Locating the biaxial strain in the (001) plane at which WMo (CsCl type) reaches a set density

Using LAMMPS with EAM, we vary the biaxial strain in the (001) plane for WMo (CsCl type) until its density comes to 14.25 g/cm³, within 0.03 g/cm³. The available runs cover -1, 0, +1 and +2 % and no other settings.

We start at 0 % and obtain 14.61 g/cm³. The current result is too high, and stretching a crystal usually lowers its density. The search accordingly continues with +2 % and obtains 14.27 g/cm³. That meets the target of 14.25 g/cm³ within the tolerance. The search ends after two runs.